For Si2GeN4 (Pm), we look for the biaxial strain in the (100) plane that brings the density to 3.677 g/cm³, within 0.006 g/cm³. The runs are done with GFN1-xTB in tblite. Runs can only be done at -1.5, -0.75, 0, +0.75 and +1.5 %. Nothing in between is available.

A first run at 0 % gives a value of 3.711 g/cm³. So far the result is too high. It is known that stretching a crystal usually lowers its density. This points to +1.5 % as the next setting, and it gives 3.649 g/cm³. From a linear estimate through the last two points, the target lies near +0.82 %. The closest available setting, +0.75 %, yields 3.679 g/cm³. The target of 3.677 g/cm³ is met within the tolerance, and the search finishes after three runs.